We want the volume per atom of SnPbSeS (Amm2) to be 24.9 Å³, give or take 0.2 Å³. The setting we change is the pressure. Each run is a PET-OMat-S calculation in UPET 0.3.1. Pick from 0, 2, 4 and 6 GPa. Those are the only settings we can run.

We start at 6 GPa. The result is 24.1 Å³. With the value too low, we look to what we know: pressure lowers the volume per atom. This points to 2 GPa, which gives 26.0 Å³. Draw a straight line through the last two results. It hits the target near 4.3 GPa. We run at 4 GPa, the closest setting we have, and get 24.9 Å³. The search ends here, after three runs, since this result meets the target within the tolerance.